A volume per atom of 26.9 Å³, within 0.6 Å³, is looked for among 12 crystals of two elements. Candidates are calculated singly with LDA in VASP.

Already available for all candidates is the mean atomic mass, as listed below.

```
candidate	structure	mean atomic mass (u)
CoS	WC type	45
LiF	wurtzite	13
In3Sb	Cu3Au type	117
Mo2C	P-3m1	68
Bi2Se3	R-3m	131
TiW	Cmmm	116
WB	Cmcm	97
CuO	wurtzite	40
CuO	C2/c	40
Zr2N	rutile	65
YZn	rock salt	77
NiS	NiAs type	45
```

Among crystals of two elements, a higher mean atomic mass has mostly been found together with a larger volume per atom in earlier results. The choice of the next candidate was guided by this.

A first calculation for CoS yields 11.8 Å³. Since the value is too low, a higher mean atomic mass is looked for. Bi2Se3 (131 u) is chosen and gives 27.2 Å³. The search is complete at this point. The crystal sought is this one, found after two runs.